PET-OMAD-S calculations in UPET are used to find at which pressure the lattice parameter c of SnSiO4 (Pmmm) equals 6.4144 Å, within 0.0100 Å. Calculations can be carried out only at the following settings: 0, 5, 10 and 20 GPa.

A first run at 0 GPa yields 6.4755 Å. Because pressure usually shortens the lattice parameters, a value that is too high indicates which side to search next. The choice is 10 GPa, giving 6.3670 Å. The last two runs, joined by a straight line, put the target near 5.6 GPa. 5 GPa is the closest available setting and gives 6.4169 Å. The search is complete, since this value is within the tolerance.